Transverse speed of sound across crystals that contain oxygen

We look for a crystal among 13 crystals that contain oxygen with a transverse speed of sound of 2.79 km/s. A deviation of up to 0.07 km/s is accepted. Each candidate is calculated separately with MACE 0.3.16 at the MACE-MPA-0 level.

Each candidate comes with a known mean atomic mass, shown here.

```
candidate     structure  mean atomic mass (u)
LuInSi2O7            C2                    42
ScIn2Cu3O6         C2/m                    47
Al3FeO6              R3                    23
Sc2Zn2AlGaO8         Pm                    32
HfSiGeSnO8          P-1                    44
KYSn2O6          P4/mmm                    46
BiSbO4             Cmmm                    66
Na6Te5O            P31m                    66
LaScAlGaO6           R3                    38
SnSiO4            F-43m                    35
Hf2NbVO8           C222                    52
Mg6Al3GaO12          Cm                    22
Ba2SrZr2SnO9       Cmmm                    54
```

We pick candidates using earlier results for crystals that contain oxygen. In that group, a higher mean atomic mass mostly means a lower transverse speed of sound.

The first candidate is LaScAlGaO6. Its transverse speed of sound comes out as 3.89 km/s.

The result is above the target. The next candidate should have a higher mean atomic mass. We take Ba2SrZr2SnO9, whose mean atomic mass is 54 u, and get 3.47 km/s.

Above target. The next choice is BiSbO4, with a higher mean atomic mass of 66 u. Its result is 2.77 km/s.

This crystal matches the target within the tolerance. The search is done.